### Candidates for a target density among crystals of space group P6_3mc that contain oxygen

Sought: a crystal, out of 9 crystals of space group P6_3mc that contain oxygen, whose density is within 0.10 g/cm³ of 8.61 g/cm³. Method: PBEsol. Program: the unnamed code. One candidate per run. Candidates and their known mean atomic mass:

```
candidate  mean atomic mass (u)
CaGaAsO                    50.2
BaNiO3                     48.8
Mg2Pt3O8                   58.6
Mg2Pd3O8                   38.1
Zn2CdO3                    48.5
Zn4S3O                     46.7
Ca2GeO4                    31.0
TiGeO4                     30.7
CdHBrO                     52.3
```

Earlier results for crystals of space group P6_3mc that contain oxygen show that those with a higher mean atomic mass mostly have a higher density. This guides the choice of candidates. First, CdHBrO is calculated, giving 5.43 g/cm³. Too low. Moving to a higher mean atomic mass, Mg2Pt3O8 (58.6 u) is calculated next and gives 8.60 g/cm³. With a deviation from 8.61 g/cm³ inside the tolerance, this crystal is the one sought.